# Choosing the pressure that gives Ba2TaSbO6 (Fm-3m) a wanted mean nearest-neighbour distance

This search concerns Ba2TaSbO6 (Fm-3m) and its mean nearest-neighbour distance. The target is 2.1743 Å, with a tolerance of 0.0030 Å. The setting to vary is the pressure, and the runs use LDA in VASP. The only settings that can be computed are 0, 2.5, 5 and 10 GPa.

The first setting tried is 0 GPa. The calculation gives 2.2010 Å. The current value is too high. From physics, pressure usually brings the atoms closer together. The search therefore moves to 5 GPa. This run gives 2.1827 Å. The value moved toward the target without reaching it. The search continues in the same direction at 10 GPa. It yields 2.1664 Å. The settings 5 GPa and 10 GPa are neighbours. The target of 2.1743 Å lies between their results. Neither result is within the tolerance. The closer one comes from 10 GPa, with 2.1664 Å. A straight line between the two results reaches the target at about 7.6 GPa.